**Which biaxial strain in its plane gives WMoSe2S2 (single layer) the band gap we want?**

For WMoSe2S2 (single layer), which biaxial strain in its plane gives a band gap of 1.34 eV, within 0.02 eV? I find out by running optB86b-vdW calculations in VASP. Before these calculations, I relaxed the crystal structures with a different method, PBE. You can choose among 0, +0.75, +1.5 and +2.25 %, since these are the settings at which runs can be done.

At 0 %, the first result is 1.49 eV. My first run already used a setting at one end of the range, and its value came out too high. That leaves only settings on one side, so I try +0.75 % next. It gives 1.44 eV.

The linear estimate from the last two runs is about +2.25 %. I use +2.25 %, the nearest available setting, which gives 1.19 eV. A straight line through the last two runs reaches the target at about +1.35 %. The nearest setting available is +1.5 %, and it gives 1.33 eV. This meets the target of 1.34 eV within the tolerance, and the search stops.